Searching among crystals that contain sodium for a chosen elastic constant C11

Among 9 crystals that contain sodium, is there one whose elastic constant C11 comes to 45 GPa, within 7 GPa? The elastic constant C11 of each candidate is worked out in turn, using PBE in the unnamed code.

Earlier calculations already give the volume per atom of each candidate, as the table below shows.

```
candidate    structure  volume per atom (Å³)
Na4LiH5         I4/mmm                 13.04
Na2Zn           I4/mcm                 27.41
NaZrS2             R3m                 20.31
Ba2NaRuO6        Fm-3m                 14.44
BaNaTiBiO6       F-43m                 13.67
Na3LiI4           R-3m                 32.86
NaSc2HgTe4      P4/mmm                 27.85
Na4MgTe2Cl2     I4/mmm                 26.41
NaNbO3             R3c                 12.36
```

For crystals that contain sodium, past results indicate that the volume per atom and the elastic constant C11 tend to move in opposite directions. A larger volume per atom therefore points to a lower elastic constant C11, which informs the next choice.

For BaNaTiBiO6, the first crystal calculated, the elastic constant C11 is 259 GPa. To bring the value down, the next choice has a larger volume per atom: Na3LiI4, at 32.86 Å³, giving 26 GPa. That is too low, so the next candidate should have a smaller volume per atom: Na2Zn, with 27.41 Å³. It gives 21 GPa. The result for Na2Zn is further from the target than before, against the rule of thumb, which means the volume per atom does not tell the whole story. The search goes on regardless. Since the value is below the target, a crystal with a smaller volume per atom comes next. Na4MgTe2Cl2, whose volume per atom is 26.41 Å³, yields 49 GPa. That settles it: this is the crystal that meets the target of 45 GPa.